Search among 11 crystals that contain titanium for a mean nearest-neighbour distance of 2.5600 Å, within 0.0300 Å. Method: revPBE in SIESTA, one candidate per run.

Known mean atomic mass for all candidates:

```
candidate,mean atomic mass (u)
TiW (Cmmm),115.9
TiH2 (I4/mmm),16.6
TiC (rock salt),29.9
BaTi3Pb2O9 (Cmmm),56.0
BaSrTi2O6 (P4/mmm),41.7
Sr2HfTiN4 (C2/m),57.2
MgTi2O4 (Cmcm),26.3
CaTi2O4 (Cmcm),28.5
TiPdPt2Si4 (Pm),82.1
TiNbRu2 (P4/mmm),85.7
Sr2HfTiO6 (P4/mmm),49.8
```

Among crystals that contain titanium, a higher mean atomic mass mostly goes with a larger mean nearest-neighbour distance, according to earlier results. The search uses this. Starting with CaTi2O4, the calculation gives 2.0712 Å. That is too low. Next comes a crystal with a higher mean atomic mass: TiPdPt2Si4, at 82.1 u. It gives 2.4931 Å. Linear estimate: target at mean atomic mass ≈ 90.6 u. The closest remaining candidate, TiNbRu2 at 85.7 u, gives 2.6986 Å. Outcome: no match. Expected mean atomic mass: 82.1 u to 85.7 u, based on results to date and the rule guiding the search. Untried candidates in this interval: none. Closest: TiPdPt2Si4, at 2.4931 Å. Total: three runs.